## Matching a wanted surface energy among films with (001) faces that contain fluorine

Here the aim is to find, among 11 films with (001) faces that contain fluorine, one with a surface energy of 0.185 J/m², within 0.020 J/m². The calculations use PBEsol in Quantum ESPRESSO and cover one candidate at a time. For each candidate, the mean nearest-neighbour distance is already known from earlier calculations. The following table gives these values.

```
candidate      crystal structure    film  mean nearest-neighbour distance (Å)
KF(001)                rock salt   5.3 Å                                2.594
CsReN2F2(001)               C2/c   9.2 Å                                1.989
K2MnF4(001)               I4/mmm   6.6 Å                                2.288
PbF2(001)               P4_12_12   8.0 Å                                2.247
CaF2(001)                   Pnma  13.9 Å                                2.264
FeF2(001)                 rutile   7.1 Å                                1.936
MnF2(001)                 rutile   8.3 Å                                2.011
RbLiF2(001)                 C2/c  11.6 Å                                2.041
NaZnF3(001)                 Pnma  10.8 Å                                2.052
Li4NF(001)                I4_1/a   7.4 Å                                1.894
PdF2(001)                 rutile   6.9 Å                                2.015
```

For films with (001) faces that contain fluorine, a larger mean nearest-neighbour distance mostly goes with a lower surface energy. The search uses this as a guide.

The first calculation is for PdF2(001). Its surface energy is 0.623 J/m². This is too high. So the next candidate should have a larger mean nearest-neighbour distance. It is KF(001), with a mean nearest-neighbour distance of 2.594 Å. It gives 0.189 J/m². The value is close enough to 0.185 J/m². This crystal is therefore the answer.